**Finding the pressure that gives Al4CuRh (Cmmm) a wanted volume per atom**

At which pressure does the volume per atom of Al4CuRh (Cmmm) reach 14.80 Å³, within 0.09 Å³? This is answered with SevenNet-0 calculations in SevenNet 0.13.0. Only the following settings can be run: 0, 5, 10 and 15 GPa.

The first run, at 0 GPa, gives 16.56 Å³. Current value: too high. Because pressure lowers the volume per atom, the search moves toward 5 GPa. Result: 15.76 Å³.

From the last two results, a straight line meets the target at roughly 11.0 GPa. The run at 10 GPa, the closest available, gives 15.19 Å³. A straight line through the last two runs reaches the target at about 13.4 GPa. The nearest available setting is 15 GPa, which gives 14.77 Å³. That is close enough to the target 14.80 Å³, and the search ends after four runs.